For Mg2InTlH6 (P4/mmm), the biaxial strain in the (100) plane is varied until the mean nearest-neighbour distance equals 2.1848 Å within 0.0007 Å. Each run is a PBE calculation in VASP. Only the settings 0, +1.2, +2.4 and +3.6 % can be run.

Run 1 at 0 %: 2.1710 Å.

Value so far: too low. Known behaviour: stretching a crystal usually moves its atoms apart. Next setting: +1.2 %, result 2.1770 Å.

From a straight line through the two latest results, the target falls at roughly +2.8 %. The closest available setting is +2.4 %. It yields 2.1805 Å.

By a linear estimate, the target lies at about +3.9 %. Running at the nearest available setting, +3.6 %, gives 2.1845 Å.

This is within tolerance of the target, and the search ends.